## Which biaxial strain in the (100) plane gives In2NiAu (P2/m) the wanted density

The question is at which biaxial strain in the (100) plane the density of In2NiAu (P2/m) reaches 10.467 g/cm³, within 0.010 g/cm³. I answered it with PBEsol calculations in GPAW 26.7.0. We can run the calculations at -1.5, -0.75, 0, +0.75 and +1.5 % and at no other setting.

At −1.5 %, the first calculation gives 10.539 g/cm³.

So far the value is too high. The next setting follows from the fact that stretching a crystal usually lowers its density, which points to 0 %. Its result is 10.415 g/cm³.

From the last two runs, a linear estimate lands at about −0.63 %. At −0.75 %, the closest setting available, the result is 10.473 g/cm³.

That result is within the tolerance of the target, which ends the search.